### Screening crystals that contain cadmium for a wanted maximum zone-centre phonon frequency without LO shift

Which of 14 crystals that contain cadmium has a maximum zone-centre phonon frequency without LO shift of 299.0 cm⁻¹, within 10.0 cm⁻¹? To answer this, candidates are calculated one after another with PET-OMat-S in UPET 0.3.1. The table below lists the bulk modulus of every candidate, taken from earlier calculations.

| candidate | bulk modulus (GPa) |
|---|---|
| ZnBeCd3Te4Se (C222) | 41.63 |
| MgCd3Cu2O6 (P31m) | 96.58 |
| CsYCd8 (C2/m) | 17.00 |
| MgZn2CdS4 (P3m1) | 59.66 |
| CdCu2O3 (P6_3mc) | 109.89 |
| HgCdSe2 (P-4m2) | 42.32 |
| Mg2Cd3SeS4 (Imm2) | 69.08 |
| Be4CdTeS4 (R3m) | 57.99 |
| Zn3Cd2SeS4 (R3m) | 57.90 |
| CaCdSeS (Pmm2) | 40.83 |
| Mn2Cd4Se3S3 (P3m1) | 49.37 |
| Mg2Cd3TeS4 (I-4m2) | 49.00 |
| ZnCd2HgSe4 (Cm) | 45.66 |
| Al4CdPt (R-3m) | 85.32 |

Among crystals that contain cadmium, a higher bulk modulus has mostly come with a higher maximum zone-centre phonon frequency without LO shift in earlier results. The search used this to decide which candidate to try.

For the first candidate, Zn3Cd2SeS4, the result is 321.3 cm⁻¹.

Because this is too high, we move to a lower bulk modulus and calculate Mn2Cd4Se3S3, whose bulk modulus is 49.37 GPa. This gives 298.6 cm⁻¹.

This crystal is therefore the one the search was looking for.